## Matching a target minimum direct gap within crystals of space group Imm2

Find one of 8 crystals of space group Imm2 whose minimum direct gap is 1.0 eV, within 0.1 eV. You compute the candidates one after another using PBE0 in VASP. All calculations use geometries relaxed beforehand with PBEsol.

You start from the known mean atomic masses of the candidates, listed below.

```
candidate    mean atomic mass (u)
Al2In5SbAs6                  85.7
Al3SbAs2                     58.8
Al3Sb2P                      59.2
Sc2AlGaN4                    30.3
AlGa4In2P7                   53.7
Ga3Sb2P                      80.6
Hg7Se6S                     136.4
Si3Ge2Sn                     58.0
```

Earlier results for crystals of space group Imm2 show that a higher mean atomic mass mostly goes with a smaller minimum direct gap. We use this to choose the next candidate.

The search begins with AlGa4In2P7. The calculation yields a minimum direct gap of 2.8 eV.

To bring the value down, you take Al2In5SbAs6, with a higher mean atomic mass (85.7 u), and obtain 1.2 eV.

Since the value exceeds the target, Hg7Se6S comes next, with a higher mean atomic mass of 136.4 u. It gives 0.2 eV.

None of the untried candidates has a mean atomic mass between 85.7 u and 136.4 u, the range that the results and the search rule point to. The search therefore ends without a match after three runs. The closest value comes from Al2In5SbAs6: 1.2 eV.